**Band gap of CuI (zinc blende) as a function of pressure**

This search seeks the pressure at which the band gap of CuI (zinc blende) equals 1.160 eV within 0.006 eV, computed with LDA in FLEUR MaX-R8.1. Before these calculations, each structure was relaxed with PBEsol. The accessible settings are restricted to 0, 0.5, 1 and 2 GPa.

The first run, at 0.5 GPa, gives 1.129 eV. Since the result is too low and a single run fixes no direction, 2 GPa is tried next and gives 1.225 eV. A linear estimate from the last two runs points to about 0.98 GPa. We run the nearest setting, 1 GPa, and obtain 1.156 eV. With this result within tolerance, the search for 1.160 eV ends.